This section searches 11 crystals that contain nitrogen for one whose minimum direct gap is 2.4 eV, within 0.2 eV. Each candidate is calculated in turn with WC in GPAW. All structures used here had first been relaxed with r2SCAN.

The following table lists the candidates and their mean atomic masses, which are already known.

| candidate | mean atomic mass (u) |
|---|---|
| Si5GeN8 (Cc) | 23 |
| GaAlN2 (Cm) | 31 |
| Sr6BiPN2 (Fm-3m) | 79 |
| SiGe5N8 (I-4) | 36 |
| AlIn5N6 (R3) | 57 |
| Ba2ZnN2 (I4/mmm) | 74 |
| Si3N4 (P6_3/m) | 20 |
| TaCuN2 (R-3m) | 68 |
| Y2AlIn3N6 (Amm2) | 53 |
| Zr3Si3N8 (C2) | 34 |
| HfSi2N4 (P2_1/m) | 42 |

Since earlier results for crystals that contain nitrogen show that those with a higher mean atomic mass mostly have a smaller minimum direct gap, the mean atomic mass of each candidate offered a guide to where its minimum direct gap would lie. The search starts with Y2AlIn3N6, which gives a minimum direct gap of 0.6 eV. The result lies below the target. The next candidate therefore has a lower mean atomic mass: GaAlN2, at 31 u, which gives 3.0 eV. The last two results, joined by a straight line, point to a mean atomic mass of about 36 u. Running SiGe5N8 (36 u), the nearest remaining, gives 2.4 eV. This matches the target of 2.4 eV, so the search stops with this crystal.